At which biaxial strain in the (0001) plane does TiTaN2 (P-6) have a mean nearest-neighbour distance of 2.068 Å, to within 0.001 Å? Calculations with PBEsol in VASP are used to answer this. Runs are possible only at the following settings: -1.5, -0.75, 0, +0.75 and +1.5 %.

A first run at 0 % comes out at 2.053 Å. At present the value is too low. Physics tells us that stretching a crystal usually moves its atoms apart, so +1.5 % comes next. Its result is 2.068 Å. Being within the tolerance, this result concludes the search.